Using Quantum ESPRESSO with PBEsol, we calculate the formation energy of 13 crystals of three elements one at a time until one comes within 0.090 eV/atom of -2.129 eV/atom.

Each candidate's volume per atom has been calculated before, and the values are gathered here.

\begin{tabular}{lr}
\hline
candidate & volume per atom (Å³) \\
\hline
VMnP2 (Pmn2\_1) & 12.02 \\
Hg4Se3S (Pm-3m) & 22.19 \\
CsCuS2 (Cmcm) & 33.66 \\
Y2Ge2Te5 (P-3m1) & 29.89 \\
NbW2Mo (P4mm) & 15.96 \\
HfMoSi (Pnma) & 16.19 \\
GaPO4 (C222\_1) & 14.08 \\
TaNbGe2 (Pmm2) & 16.54 \\
Sc3BiO6 (R3) & 12.45 \\
Li8SiO6 (P6\_3cm) & 8.91 \\
Ga2CdO4 (spinel) & 11.46 \\
Sc3GaPb (Pm-3m) & 24.94 \\
SnPbO3 (I4/mcm) & 13.44 \\
\hline
\end{tabular}

Among crystals of three elements, earlier results indicate that the volume per atom and the formation energy tend to rise together. This is used to guide the choice.

Our first calculation, for Ga2CdO4, yields -1.719 eV/atom.

With the result above the target, we try Li8SiO6, whose volume per atom of 8.91 Å³ is smaller. Its result is -2.217 eV/atom.

That makes it the crystal the search was after, and it ends after two runs.